## Selecting from crystals that contain tin by volume per atom

To find a crystal among 15 crystals that contain tin with a volume per atom of 17.28 Å³, within 0.60 Å³, the candidates were calculated one by one with revPBE+D3(BJ), using VASP. Each candidate's mean atomic mass was available in advance and is shown in the table below.

```
candidate         structure  mean atomic mass (u)
SnSe2                  P3m1                    92
SnO2                   R-3m                    50
Sr3SnO                Pm-3m                    80
SnSe              rock salt                    99
SnTe              CsCl type                   123
AlSn                WC type                    73
SnSe                   Pnma                    99
SnSe2             CdI2 type                    92
Nb3Sn                 Pm-3n                    99
CsSnI3     cubic perovskite                   126
SnO                  P4/nmm                    67
SnO2               P4_2/mnm                    50
SnS2              CdI2 type                    61
SnO2               fluorite                    50
SnO2                 rutile                    50
```

In selecting candidates, I relied on the trend found earlier for crystals that contain tin: those with a higher mean atomic mass mostly showed a larger volume per atom.

The first candidate was SnSe2 (P3m1), whose volume per atom came out as 25.58 Å³. The value exceeded the target, and SnO, whose mean atomic mass of 67 u was lower, was calculated next. It gave 17.09 Å³. This was the crystal that had been sought, and the search ended there.